### Search over pressure for a target lattice parameter a of CoWP (Pnma)

The lattice parameter a of CoWP (Pnma) was to be brought to 5.7554 Å, within 0.0030 Å, by choice of the pressure. The runs used r2SCAN in VASP 6.6.1. No runs were possible between or beyond the listed settings, which were 0, 3, 6 and 12 GPa.

At 3 GPa, the first run gave 5.7383 Å. With the value so far too low, the search moved to the side indicated by the physics, because pressure usually shortens the lattice parameters. The run at 0 GPa gave 5.7565 Å.

This was close enough to 5.7554 Å, and the search was closed after two runs. By interpolation, 5.7554 Å itself corresponded to about 0.18 GPa.